The question is at which strain along [0001] under uniaxial stress the mean nearest-neighbour distance of Zn4TeSeS2 (P3m1) reaches 2.437 Å, within 0.002 Å. Calculations with Stillinger-Weber in LAMMPS answer it. Calculations can be performed at 0, +1.5, +3 and +4.5 % and at no other setting.

At 0 %, the first run gives 2.416 Å. The last result was too low. It follows from physics that stretching a crystal usually moves its atoms apart. The search accordingly proceeds to +1.5 %. The run gives 2.425 Å. The last two results define a straight line. It meets the target near +3.5 %. The next run is at +3 %, the nearest available setting, and gives 2.436 Å. The target of 2.437 Å is met within the tolerance. The search stops here.